Among 14 films with (100) faces, a crystal with an ionisation energy of 3.4 eV, within 0.1 eV, is sought. Each ionisation energy comes from an SCAN calculation in VASP 6.6.1, done one candidate after another. Structures used here come from an earlier relaxation with PBE.

Values of the band gap from earlier calculations are collected below for all candidates.

| candidate | crystal structure | film | band gap (eV) |
|---|---|---|---|
| HfO2(100) | P4_2/mnm | 12.1 Å | 4.323 |
| GaIn4As5(100) | Imm2 | 4.3 Å | 1.680 |
| GeSnO4(100) | Pmn2_1 | 9.3 Å | 0.727 |
| SnPbSe2(100) | P4/nmm | 4.3 Å | 1.515 |
| AlB2N3(100) | I-4m2 | 8.2 Å | 1.867 |
| In3SbAsP(100) | – | 9 Å, As at the surface | 0.703 |
| Si5Ge(100) | Imm2 | 3.9 Å, H-capped | 2.363 |
| VAlO4(100) | I-4m2 | 7.4 Å | 1.543 |
| Li2AgSb(100) | Cmcm | 12.1 Å | 0.496 |
| TiSnO4(100) | Cmmm | 10.0 Å | 1.335 |
| AlGa2Sb2As(100) | Imm2 | 4.3 Å | 0.915 |
| CsLiBr2(100) | P4/nmm | 15.7 Å | 4.912 |
| SiGe2(100) | I-4m2 | 8.0 Å, H-capped | 1.442 |
| Al2Ga3Sb2As3(100) | I-4m2 | 8.4 Å | 0.865 |

Earlier results for films with (100) faces show that those with a larger band gap mostly have a higher ionisation energy, and this guides the choice.

SnPbSe2(100) is the first candidate. Its ionisation energy is 4.9 eV.

Since the result is too high, Li2AgSb(100) is chosen for its smaller band gap (0.496 eV). It gives 3.4 eV.

This is within the tolerance of the target, so this crystal is the one sought.